Which of 11 crystals of three elements has a Young's modulus of 152.7 GPa, within 10.0 GPa? We calculate the Young's modulus one candidate at a time with PET-OMat-S in UPET. From earlier calculations, the mean nearest-neighbour distance is already known for every candidate:

```
candidate  structure  mean nearest-neighbour distance (Å)
AlGa2Sb3       I-4m2                                2.693
CaIr2O6        P-31m                                2.028
ZrTi4N5         I4/m                                2.101
Si5PbN8          I-4                                1.770
CoRu2Si6        Immm                                2.330
Hf3Si3N8         P-6                                1.837
MnFeCo6        Fm-3m                                2.498
TiFeB2        Pmn2_1                                2.001
Ga3As2P        I-4m2                                2.446
Pt4Bi7Sb          R3                                2.786
HfTa3Si4        Pmm2                                2.670
```

Among crystals of three elements, a larger mean nearest-neighbour distance has mostly gone with a lower Young's modulus in earlier results. We use that to guide the choice.

The first candidate is ZrTi4N5, and its Young's modulus comes out as 358.5 GPa.

Being too high, this points towards a larger mean nearest-neighbour distance. The candidate Pt4Bi7Sb, with a mean nearest-neighbour distance of 2.786 Å, gives 61.7 GPa.

Following a straight line through the two latest results, we aim for a mean nearest-neighbour distance of about 2.576 Å. That points to MnFeCo6 (2.498 Å), which gives 185.3 GPa.

A linear estimate based on the last two results gives a mean nearest-neighbour distance of roughly 2.574 Å. Among those left, HfTa3Si4 is closest at 2.670 Å. Its result is 151.6 GPa.

So this is the one, and no further candidates need checking.